For 15 crystals of three elements, the question is which one has a density of states near the Fermi level of 0.19 states/eV per atom within 0.02 states/eV per atom. Runs use LDA+SOC with GPAW 26.7.0, one crystal at a time. Structures used here come from an earlier relaxation with rev-vdW-DF2. Known values of mean atomic mass for all candidates:

| candidate | structure | mean atomic mass (u) |
|---|---|---|
| HfWTe4 | P-6m2 | 145.46 |
| ReWTe4 | P-6m2 | 146.74 |
| Ga2Ge2S5 | P-3m1 | 49.45 |
| TaReS4 | P-6m2 | 82.57 |
| TaWTe4 | P-6m2 | 145.86 |
| AlCuSe2 | Amm2 | 62.12 |
| TaReTe4 | P-6m2 | 146.26 |
| TaReSe4 | P-6m2 | 113.84 |
| Ga2Ge2Te5 | P-3m1 | 102.52 |
| ZrMoTe4 | P-6m2 | 116.26 |
| MoSnTe4 | P-6m2 | 120.84 |
| TaWS4 | P-6m2 | 82.17 |
| TaMoSe4 | P-6m2 | 98.80 |
| TaMoS4 | P-6m2 | 67.52 |
| Ga2Ge2Se5 | P-3m1 | 75.51 |

Earlier results for crystals of three elements show that those with a higher mean atomic mass mostly have a higher density of states near the Fermi level. This trend guides the choice of candidates, and it applies only to crystals of three elements. TaWTe4 comes first and gives 0.51 states/eV per atom. Too high: the search moves to a lower mean atomic mass, choosing TaMoSe4 (98.80 u). The result is 0.40 states/eV per atom. This is too high, so a crystal with a lower mean atomic mass is next: AlCuSe2, with 62.12 u. It gives 0.20 states/eV per atom. The value lies within the tolerance, so this crystal is the answer to the search.